Among 10 crystals with the spinel structure, the one with a minimum direct gap of 3.5 eV, within 0.1 eV, is sought. The minimum direct gap is calculated for one candidate at a time with r2SCAN in the unnamed plane-wave code. Values of formation energy from earlier calculations are given below for all candidates.

```
candidate	formation energy (eV/atom)
CaCo2O4	-1.82
Na2WO4	-2.34
Sc2ZnO4	-3.19
ZnGa2O4	-2.01
CaIn2O4	-2.25
ZnIn2O4	-1.76
MgCo2O4	-1.85
In2CdO4	-1.70
ZnAl2O4	-2.90
Na2MoO4	-2.24
```

For crystals with the spinel structure, a higher formation energy has been found in earlier results to go mostly with a smaller minimum direct gap, and the selection was guided accordingly.

A first calculation is performed for ZnIn2O4 and yields a minimum direct gap of 1.9 eV. With the result below the target, Na2WO4 is selected next for its lower formation energy of -2.34 eV/atom. This yields 5.7 eV. The straight line through the latest two results reaches the target near a formation energy of -2.00 eV/atom. ZnGa2O4, whose formation energy of -2.01 eV/atom is the closest of the remaining candidates, is calculated next and gives 3.4 eV. As this value lies within the tolerance of the target, the search among the crystals was concluded with this candidate.